# Finding the right minimum direct gap among crystals that contain zirconium

Calculations with LDA in SIESTA, made one candidate at a time, are used to find which of 12 crystals that contain zirconium reaches a minimum direct gap of 0.89 eV, within 0.01 eV. Before any of these values were calculated, the structures were relaxed using r2SCAN+D3(BJ). Each candidate comes with a known mean atomic mass, listed here:

| candidate | structure | mean atomic mass (u) |
|---|---|---|
| ZrHf4S10 | C2/m | 75 |
| ZrPtS4 | P2/m | 69 |
| ZrS2 | CdI2 type | 52 |
| ZrHf2Se5S | Cm | 97 |
| ZrHfS4 | C2/m | 66 |
| Zr2PtSnS8 | C2/m | 63 |
| ZrPtSe2S2 | Pm | 85 |
| ZrHfTiS6 | R3 | 57 |
| Zr2Hf3Se7S3 | P3m1 | 91 |
| Zr2HfSnS8 | Cm | 61 |
| ZrHf4Se10 | C2/m | 106 |
| Zr2Hf3SeS9 | Cm | 72 |

Previous results for crystals that contain zirconium suggest a useful rule: where the mean atomic mass is higher, the minimum direct gap is mostly smaller. The search makes use of this.

We start with ZrPtSe2S2, which gives 0.60 eV. The last result is too low. Going to a lower mean atomic mass means Zr2HfSnS8, with 61 u, and its result is 0.81 eV. A linear estimate from the two latest results places the target at about 52 u in mean atomic mass. ZrS2, at 52 u, is the closest remaining candidate, giving 1.35 eV. To bring the value down, the next choice has a higher mean atomic mass: ZrHfTiS6, at 57 u, giving 0.89 eV. With that result, the search has found its crystal, after four runs.